Finding the biaxial strain in the (111) plane that gives RbCl (CsCl type) a wanted band gap

We want the band gap of RbCl (CsCl type) to be 5.27 eV, within 0.01 eV, and vary the biaxial strain in the (111) plane to get there. The calculations use r2SCAN in Quantum ESPRESSO. Before these calculations, the structures had been relaxed with PBE. Possible runs are restricted to the settings 0, +1, +2 and +3 %.

Starting at +1 %, the value comes out as 5.35 eV. The value is above the target. With a single point the direction is not yet known, so we try +2 % next and get 5.30 eV. Drawing a straight line through the last two points puts the target near +2.6 %. We run at +3 %, the closest setting, and get 5.25 eV. The best that the available settings offer is +3 %, with 5.25 eV, and that is still outside the tolerance. The target 5.27 eV lies between the results for the neighbouring settings +2 % and +3 %. A straight line through those two results crosses the target at about +2.6 %.